PBEsol calculations in VASP 6.6.1 are used to identify, among 9 films that contain palladium, a crystal whose net spin moment per atom equals 1.6 μB within 0.1 μB. One candidate is calculated at a time. The following table lists the candidates together with their density of states near the Fermi level, taken from earlier calculations.

\begin{tabular}{lrrr}
\hline
candidate & crystal structure & film & DOS within 0.2 eV of the Fermi level (states/eV per atom) \\
\hline
Co2PdPt(001) & – & 9 Å, Pt at the surface & 1.207 \\
MnCoNiPd(110) & Pmm2 & 6.3 Å & 0.955 \\
Co2PdRh(001) & – & 9 Å, Rh at the surface & 1.280 \\
Co2Pd(001) & – & 12 Å, Co at the surface & 1.147 \\
Ti3Au2Pd(110) & – & 7 Å, Pd at the surface & 1.178 \\
Fe3CoNiPd(010) & Cm & 5.4 Å & 1.067 \\
Ni5Pd2(100) & C2/m & 12.0 Å & 1.650 \\
VMnNiPd(110) & – & 8 Å, V at the surface & 1.223 \\
Ni3PdPt(100) & – & 7 Å, Pt at the surface & 1.757 \\
\hline
\end{tabular}

Candidates are selected on the basis that, for films that contain palladium, earlier results mostly link a higher density of states near the Fermi level with a smaller net spin moment per atom. The search begins with Co2PdPt(001), for which a net spin moment per atom of 1.2 μB is calculated. A lower density of states near the Fermi level is sought next because the value is too low, and MnCoNiPd(110), with a density of states near the Fermi level of 0.955 states/eV per atom, gives 1.6 μB. This crystal is therefore the one sought, and the search was ended after two runs.